The goal is the biaxial strain in the (001) plane that brings the volume per atom of Cu2S (I4_1/amd) to 14.91 Å³, within 0.01 Å³. We calculate with PBEsol in GPAW. The data set contains runs at 0, +0.75, +1.5 and +2.25 % only.

At 0 %, the first calculation yields 14.83 Å³. Because the value is too low and stretching a crystal usually gives it more volume, the search chooses +1.5 % next. That run returns 14.99 Å³. A linear estimate from the last two runs puts the target near +0.75 %. We run at +0.75 %, the closest setting available, and obtain 14.91 Å³. That matches the target of 14.91 Å³ within the tolerance, and the search ends after three runs.